Searching crystals of three elements for a chosen net spin moment per atom

The task is to find which of 10 crystals of three elements has a net spin moment per atom of 0.4 μB, within 0.1 μB. The net spin moment per atom is calculated for one candidate at a time with optB88-vdW in VASP 6.6.1. We did not relax the structures with the same method: that step was done with PBEsol. Earlier calculations give the density of states near the Fermi level of each candidate, listed in the table below.

| candidate | DOS within 0.2 eV of the Fermi level (states/eV per atom) |
|---|---|
| NbVO4 (I-4m2) | 0.55 |
| Co2NiPd (P2_1/m) | 1.12 |
| Fe3Co2Ni (P4/mmm) | 1.08 |
| Fe4Te3S (Pmm2) | 0.73 |
| CrFeBi2 (P-3m1) | 1.29 |
| LaNi4Cu (P-6m2) | 0.93 |
| AlCo4Ge3 (R3) | 0.70 |
| TaMnB2 (Amm2) | 0.56 |
| MnCoNi2 (P2/m) | 1.36 |
| CoNi2Cu (P2/m) | 1.30 |

To choose the next candidate, the workflow relies on earlier results for crystals of three elements: in these, a higher density of states near the Fermi level mostly comes with a larger net spin moment per atom.

First up is Fe4Te3S, with a result of 0.6 μB. Too high, so we choose a lower density of states near the Fermi level. The next candidate is TaMnB2 (0.56 states/eV per atom), which gives 0.4 μB. Since this matches 0.4 μB within the tolerance, the search ends with this crystal.